## Finding the pressure that gives ZnTe (zinc blende) the wanted band gap

Let's find, for ZnTe (zinc blende), the pressure at which the band gap is 1.39 eV, allowing 0.02 eV either way. The calculations are done with PW91 in Elk 10.4.9. For the structures, we used ones already relaxed with PBEsol, a separate method from the one used here. Our options for the calculation are 0, 1, 2, 3 and 4 GPa. Any answer has to be one of these.

Starting with 0 GPa, the result is 1.29 eV.

Because the first run used an extreme setting and undershot, every remaining candidate lies on the same side. Next up is 1 GPa, and it comes out at 1.38 eV. So we are within the tolerance of the target and can stop here.